# The elastic constant C33 across crystals that contain phosphorus: a search for one value

The task: find, among 10 crystals that contain phosphorus, a crystal whose elastic constant C33 is 161.4 GPa, within 3.0 GPa. Each candidate gets its own PBE+D3 calculation in CP2K 2026.2. The next table collects the mean nearest-neighbour distance for each candidate, as found in earlier calculations.

| candidate | structure | mean nearest-neighbour distance (Å) |
|---|---|---|
| Ga3In2As4P | R3m | 2.484 |
| BP | R-3m | 1.860 |
| Ba2Ag2AsP | P-6m2 | 2.906 |
| In2BP3 | I-4m2 | 2.321 |
| Al3As2P | P3m1 | 2.419 |
| AlInAsP | P3m1 | 2.488 |
| AlIn2AsP2 | P3m1 | 2.488 |
| AlGa2As2P | I-4m2 | 2.429 |
| AlTlAsP | P3m1 | 2.507 |
| NaLaPI | P4/mmm | 3.003 |

Earlier results on crystals that contain phosphorus point to a trend: where the mean nearest-neighbour distance is larger, the elastic constant C33 is mostly lower. This trend guides the choice.

Our first choice, AlGa2As2P, yields 111.4 GPa.

The value is too low. Next comes In2BP3, whose mean nearest-neighbour distance of 2.321 Å is smaller, and it gives 154.3 GPa.

We need a higher value, so we choose BP, with a smaller mean nearest-neighbour distance of 1.860 Å. Its result is 402.4 GPa.

With a target of 161.4 GPa, the results and the search rule bound the mean nearest-neighbour distance below by 1.860 Å and above by 2.321 Å. No untried candidate lies within these bounds, so the search stops after three runs without a result. The closest result is that of In2BP3, 154.3 GPa.